The target is a band gap of 2.74 eV, within 0.10 eV. There are 9 crystals with the cubic perovskite structure to choose from. Each is calculated in turn with G0W0@PBEsol in VASP. All structures come from an earlier relaxation with PBEsol. The mean atomic mass is known for all candidates. It is listed below.

```
candidate	mean atomic mass (u)
CaZrO3	35.9
KNbO3	36.0
SrZrO3	45.4
TiGeO3	33.7
CsPbBr3	116.0
CsHgF3	78.1
BaZrO3	55.3
CaTiO3	27.2
KZnF3	32.3
```

Earlier results for crystals with the cubic perovskite structure show a trend. Those with a higher mean atomic mass mostly have a smaller band gap. We use this to guide the choice.

The first candidate is SrZrO3. Its band gap comes out at 5.06 eV. The value exceeds the target. CsHgF3, whose mean atomic mass is higher at 78.1 u, is calculated next. It gives 2.51 eV. The value falls short of the target. BaZrO3, whose mean atomic mass is lower at 55.3 u, is calculated next. It gives 4.77 eV. This search closes without a result. The target is 2.74 eV. The results so far place the wanted mean atomic mass between 55.3 u and 78.1 u. No untried candidate has a value there. The best result was 2.51 eV, for CsHgF3.